## Search among crystals that contain selenium for a given volume per atom

The question is which of 10 crystals that contain selenium reaches a volume per atom of 12.75 Å³ to within 0.30 Å³. Candidates are calculated one after another with PBEsol in VASP.

The mean atomic mass of each candidate is already known and is listed below.

```
candidate    structure  mean atomic mass (u)
Zn2Co6SeC       P4/mmm                  57.5
ZnIn2TeSe3          Cm                  94.2
GaAgHg2Se3S         Cm                 106.0
NaAgSe          P4/mmm                  69.9
ZnSnTeSe            Pm                  97.7
Cd2SeS              Cc                  84.0
GaInSe2         I4/mcm                  85.6
SiSe2            I-42d                  62.0
LiAsSe2            R3m                  60.0
MgPbSe2           P3m1                  97.4
```

Among crystals that contain selenium, earlier calculations indicate that a higher mean atomic mass usually goes with a larger volume per atom, and the search is guided accordingly. SiSe2 is calculated first, giving a volume per atom of 25.44 Å³. Too high. Moving to a lower mean atomic mass, the search takes Zn2Co6SeC, whose mean atomic mass is 57.5 u, and obtains 12.62 Å³. This is the crystal that was sought, and the search ends.